Using r2SCAN+rVV10 in the unnamed code, we calculate the volume per atom of 13 crystals of space group Cmc2_1 one at a time until one comes to 11.6 Å³, within 0.5 Å³. The mean atomic mass needs no new calculation. The values for all candidates are these:

| candidate | mean atomic mass (u) |
|---|---|
| TaAlO4 | 45 |
| Ga3AsN2 | 52 |
| Li2SiO3 | 15 |
| ScInTe3 | 109 |
| GaIn2N3 | 57 |
| MoP2 | 53 |
| GaInSeS2 | 66 |
| Si2N2O | 20 |
| Cu2GeSe2S | 65 |
| AlIn2N3 | 50 |
| ZnPbF4 | 58 |
| Hf2GeN2O3 | 63 |
| BaZnF4 | 46 |

Previous results for crystals of space group Cmc2_1 point to a simple trend, in which those with a higher mean atomic mass mostly also have a larger volume per atom. The choice of candidates follows this trend.

We start with Hf2GeN2O3, which gives 13.1 Å³. That is too high, so next comes a crystal with a lower mean atomic mass: ZnPbF4, whose mean atomic mass is 58 u. It gives 13.6 Å³. The rule of thumb fails for ZnPbF4, whose result lies further from the target. So the mean atomic mass is not all that counts. We continue. To bring the result down, we choose Ga3AsN2, whose mean atomic mass is lower at 52 u. The calculation gives 14.3 Å³. The result for Ga3AsN2 moved away from the target, against the rule of thumb, so the mean atomic mass is not all that counts. We carry on with the search. To bring the result down, we choose TaAlO4, whose mean atomic mass is lower at 45 u. The calculation gives 11.7 Å³. So this is the crystal in question, and no further candidates need to be checked.